Share of Eu replaced by Ba required for a target lattice parameter a in EuO (rock salt)

Calculations with PBE in the unnamed code were used to find the share of Eu replaced by Ba at which the lattice parameter a of EuO (rock salt) came to 5.557 Å, to within 0.030 Å. Runs were available for 0, 25, 50, 75 and 100 %, and only for these.

At 25 %, the starting point, the result was 5.213 Å. Since the result was too low and a single run gave no direction, a second run followed at 50 %. The result was 5.348 Å. The straight line through the last two points crossed the target at about 89 %. At 100 %, the nearest setting, the result was 5.574 Å. The search ended here, since the result was within the tolerance.